# Screening crystals of four elements for a target mean nearest-neighbour distance

Which of 14 crystals of four elements has a mean nearest-neighbour distance of 2.3660 Å, within 0.0300 Å? The mean nearest-neighbour distance is calculated with MACE-MPA-0 in MACE, one candidate at a time. The table gives the mean atomic mass, already known, for every candidate.

```
candidate    structure  mean atomic mass (u)
Ti3VCo8Sn4       Pm-3m                 71.30
NiPd3Pt2Ge3         Pm                109.56
Al2Ni2CuRu       P-4m2                 55.99
TiTl2As2S6         P-3                 72.62
NaTiSi2O6         C2/c                 22.30
LaLuTi2O6       P4/mmm                 50.56
KLaTi2O6         Fm-3m                 36.97
Zr4Al2CO         P-3m1                 55.86
ZrTa3AlC5          R3m                 72.11
Na8TiSn3O12         C2                 32.50
GaGeSbS4         I-4m2                 56.05
LiAl4Cu3O8          C2                 27.09
LuSc5Ta2O14         C2                 44.80
FeNiGe2O6          R-3                 35.58
```

The choice is guided by earlier results for crystals of four elements: where the mean atomic mass is higher, the mean nearest-neighbour distance is mostly larger as well. For Ti3VCo8Sn4, the first candidate, the mean nearest-neighbour distance is 2.6117 Å. This is too high, so a crystal with a lower mean atomic mass comes next: LaLuTi2O6, with 50.56 u. It gives 2.0990 Å. A straight line through the last two results puts the target at a mean atomic mass of about 61.36 u. Of those left, GaGeSbS4 comes nearest (56.05 u) and gives 2.5090 Å. By a straight line through the last two results, the target lies at a mean atomic mass of about 54.14 u. Zr4Al2CO (55.86 u) is nearest and yields 2.4529 Å. Mean atomic mass of the wanted crystal, as inferred from the results and the search rule: between 50.56 u and 55.86 u. No untried candidate lies in this range, so the search stops here. The closest value, 2.4529 Å, belongs to Zr4Al2CO.